# Determination of the strain along [001] under uniaxial stress that gives BaCaTi2O6 (P4/mmm) the required volume per atom

The strain along [001] under uniaxial stress is varied until the volume per atom of BaCaTi2O6 (P4/mmm) equals 12.07 Å³ to within 0.01 Å³. Each run is a calculation with r2SCAN+SOC in the unnamed plane-wave code. The set of admissible settings is restricted to -2, -1, 0, +1 and +2 %.

At -1 %, the starting point, the calculation returns 12.03 Å³. At this stage the result is too low. It is known that stretching a crystal usually gives it more volume. The search therefore moves to 0 %, where the calculated value is 12.09 Å³. For the neighbouring settings -1 % and 0 %, the calculated values enclose the target of 12.07 Å³. Neither is within the tolerance, so the search closes without a result. The closest value, 12.09 Å³, belongs to 0 %, and a linear estimate places the target near -0.3 %.